On the strain along [1-100] under uniaxial stress required for a specified transverse strain in LaCu3Pt2 (P6/mmm)

The question considered here is which strain along [1-100] under uniaxial stress brings the transverse strain of LaCu3Pt2 (P6/mmm) to 0.253 %, to within 0.050 %. It is answered by calculations in VASP with PBEsol. Runs were possible at -1.6, -0.8, +0.8 and +1.6 % only, and the discussion below is confined to these settings.

The first calculation, at +1.6 %, gives −0.497 %.

At −0.8 %, the calculation gives 0.257 %. This setting was selected because the preceding value was too low and because a crystal that is stretched in one direction usually shrinks across it.

This lies within the tolerance, and the search therefore ends after two runs.

By interpolation between the results, the setting for exactly 0.253 % is estimated at about −0.787 %.